### Finding a crystal with a wanted Debye temperature among crystals of two elements

We calculate the Debye temperature of 10 crystals of two elements with PET-OMat-S in UPET, one candidate at a time, until one comes within 10 K of 344 K.

For reference, the candidates and their volumes per atom from earlier calculations are:

| candidate | structure | volume per atom (Å³) |
|---|---|---|
| HoN | rock salt | 14.49 |
| K4As3 | Cmcm | 34.19 |
| Na3Sb | P6_3/mmc | 29.92 |
| CoMo3 | Pm-3n | 14.49 |
| Co3C | R-3c | 9.64 |
| Al2S3 | R-3c | 17.54 |
| NbAg4 | I4/m | 17.80 |
| ZnNi | P4/mmm | 12.01 |
| Ta2Mo3 | R-3m | 16.66 |
| LaCu2 | P6/mmm | 20.71 |

Previous results for crystals of two elements show Debye temperature mostly decreasing as volume per atom increases, so the candidates are chosen with that in mind.

We start with LaCu2, which gives 176 K. That is too low, so we move to a crystal with a smaller volume per atom: ZnNi, at 12.01 Å³. It gives 387 K. Too high, so we pick a candidate with a larger volume per atom. HoN has 14.49 Å³ and gives 473 K. The rule of thumb did not hold for HoN, whose result moved away from the target. So volume per atom alone does not decide it. We need to come down, so we try NbAg4, whose volume per atom of 17.80 Å³ is larger. The calculation gives 215 K. The last two results, joined by a straight line, point to a volume per atom near 16.14 Å³. Running Ta2Mo3, whose volume per atom of 16.66 Å³ is the nearest among those left, gives 342 K. This is the crystal we were looking for, and the search ends here.